Searching crystals with the half-Heusler structure for a target maximum atomic spin moment

This part records a search among 8 crystals with the half-Heusler structure for a maximum atomic spin moment of 2.02 μB, within 0.09 μB. Each candidate was calculated on its own with PBEsol in Quantum ESPRESSO 7.5. Here are the candidates with their mean nearest-neighbour distance, as found in earlier calculations:

```
candidate  mean nearest-neighbour distance (Å)
CoMoSi                                    2.38
VNiAs                                     2.40
MnCoS                                     2.31
CoCuPt                                    2.41
MnCoTe                                    2.51
MnPtAs                                    2.57
MnCoSe                                    2.39
MnAgSi                                    2.56
```

The choice of candidates follows earlier results for crystals with the half-Heusler structure: there, those whose mean nearest-neighbour distance is larger mostly have a maximum atomic spin moment that is larger as well.

First I calculated MnPtAs and got 3.69 μB. That is too high, so I moved to a crystal with a smaller mean nearest-neighbour distance: CoCuPt, at 2.41 Å. It gave 1.96 μB. With this result within the tolerance, the search is over after two runs, and this is the crystal I was after.